## HfSnO4 (Pmn2_1): setting the volume per atom by strain along [001] under uniaxial stress

Using VASP with r2SCAN, runs for HfSnO4 (Pmn2_1) at different values of strain along [001] under uniaxial stress are made until the volume per atom comes within 0.006 Å³ of 12.321 Å³. We can run at 0, +1, +2 and +3 %, with nothing in between.

At 0 %, the first calculation returns 12.281 Å³.

With the value too low and the fact that stretching a crystal usually gives it more volume, +2 % is the next setting to run. It yields 12.338 Å³.

The target should fall at about +1.4 %, going by a straight line through the last two runs. +1 % is the nearest available choice and gives 12.310 Å³.

Between the neighbouring settings +1 % and +2 % the result passes 12.321 Å³, but neither run lands within tolerance. Best available is +1 % (12.310 Å³). Interpolating linearly gives about +1.4 %.

Runs so far, in chronological order:

| strain (%) | volume per atom (Å³) |
|---|---|
| 0 | 12.281 |
| 2 | 12.338 |
| 1 | 12.310 |